# Target pressure for Be (fcc): search over volume per atom

The volume per atom is sought at which Be (fcc) has a pressure of -11.6 GPa, to within 1.0 GPa. The pressure is calculated with BLYP using the unnamed plane-wave code. Runs can be performed at 7.259, 7.574, 7.874 and 8.837 Å³, and at no other setting.

Run 1 is made at 7.259 Å³ and gives 11.4 GPa.

It is known that a smaller volume means a higher pressure. As the value was too high, the search moved to 7.874 Å³, and the result was 0.1 GPa.

Linear estimation from the last two runs places the target near 8.51 Å³. The closest available setting, 8.837 Å³, gives -10.9 GPa.

This lies within the tolerance of the target value, and the search ends here.